I searched 11 crystals of three elements for a band gap of 4.3 eV, allowing 0.2 eV either way, calculating one candidate at a time with sX-LDA in VASP 6.6.1. All structures come from an earlier relaxation with PBEsol, and I used them as they were. Each candidate is listed below with its mean atomic mass, known in advance.

| candidate | mean atomic mass (u) |
|---|---|
| HfSnO4 (P2_1/m) | 60.2 |
| ZrHfO4 (P2_1/m) | 55.6 |
| La2BiN (P4/nmm) | 125.2 |
| HfTiO4 (P2_1/m) | 48.4 |
| Mg3BN3 (P4/mmm) | 18.0 |
| BaAgP (P6_3/mmc) | 92.1 |
| BaHgP (P6_3/mmc) | 123.0 |
| ZnSnF6 (R-3) | 37.3 |
| Lu2BiN (P4/nmm) | 143.2 |
| Cd3BN3 (P4/mmm) | 55.7 |
| BaInP (P6_3/mmc) | 94.4 |

For crystals of three elements, the earlier data suggest a pattern: the mean atomic mass and the band gap mostly move in opposite directions. So when I needed a smaller band gap, I looked at candidates with a higher mean atomic mass.

I started with ZrHfO4, whose band gap came out as 5.8 eV.

Since the result was too high, the next candidate needed a higher mean atomic mass. I chose BaAgP, with 92.1 u, and got 0.4 eV.

Following a straight line through the last two results leads to a mean atomic mass of about 65.7 u. I ran HfSnO4, the nearest remaining candidate at 60.2 u, and obtained 4.3 eV.

This crystal is the one I was looking for, so the search ends here.